## Matching a wanted ionisation energy within a set of films that contain calcium

Which of 10 films that contain calcium has an ionisation energy of 7.32 eV, within 0.20 eV? The ionisation energy is calculated for one candidate at a time, with PBE in Quantum ESPRESSO.

For each candidate, earlier calculations provide the band gap. These values are given in the table.

| candidate | crystal structure | film | band gap (eV) |
|---|---|---|---|
| CaCdF4(101) | P4/mmm | 12.7 Å | 4.12 |
| CaAl2Si2(11-20) | P-3m1 | 8.3 Å | 0.44 |
| SrCaBr4(11-20) | R-3m | 10.4 Å | 3.73 |
| CaMg2Sb2(0001) | P-3m1 | 15.2 Å | 1.18 |
| CaSO4(110) | F-43m | 9.1 Å | 4.01 |
| CaMgC4(010) | Cm | 5.5 Å | 2.47 |
| CaZnF4(001) | I4_1/a | 8.4 Å | 5.01 |
| Ba2CaOsO6(110) | Fm-3m | 6.0 Å | 0.16 |
| BaCaF4(11-20) | R-3m | 6.3 Å | 5.22 |
| CaMg2Sn2S5(100) | I4/mmm | 4.0 Å | 2.16 |

We choose candidates using a trend in earlier results for films that contain calcium. In these, the ionisation energy is mostly higher when the band gap is larger.

1. First, CaAl2Si2(11-20) is calculated. The result is 3.93 eV.
2. This is too low, so the next candidate has a larger band gap: CaSO4(110), with 4.01 eV. It gives 6.63 eV.
3. A straight line through the last two points suggests a band gap of about 4.92 eV. The candidate left that comes nearest is CaZnF4(001), with 5.01 eV. It gives 8.33 eV.
4. A linear estimate from the last two results gives a band gap of about 4.42 eV. The closest remaining candidate is CaCdF4(101), at 4.12 eV. It gives 8.00 eV.

The search ends without a match. From the results so far and the search rule, the wanted crystal should have a band gap between 4.01 eV and 4.12 eV. No untried candidate lies in that range. The closest result was that of CaCdF4(101), at 8.00 eV.